At which strain along [010] under uniaxial stress would the volume per atom of ZrHfO4 (Pc) come to 11.595 Å³, within 0.008 Å³? This was determined by MACE-MPA-0 calculations in MACE 0.3.16. Runs were possible only at the following settings: 0, +0.8, +1.6 and +2.4 %.

The first run, at 0 %, gave 11.541 Å³. The run left the value too low. As stretching a crystal usually gives it more volume, the setting was moved to +0.8 %, and the result was 11.594 Å³. The result lay close enough to the target of 11.595 Å³, so the search stopped here.